Finding the biaxial strain in its plane that gives ZrSnSe4 (single layer) the wanted work function

To find the biaxial strain in its plane that brings the work function of ZrSnSe4 (single layer) to 5.92 eV, within a tolerance of 0.02 eV, a sequence of PBEsol calculations was run with VASP. Only the settings -2.4, -1.2, 0, +1.2 and +2.4 % are accessible to the calculations, which restricts the comparison to these points.

Starting at 0 %, one obtains 5.84 eV.

The result falls short of the target, but one run alone does not reveal which way to move, so a further calculation at +1.2 % follows and gives 5.92 eV. This value is within the tolerance of the target, so no further runs were needed, and the search was complete after two runs.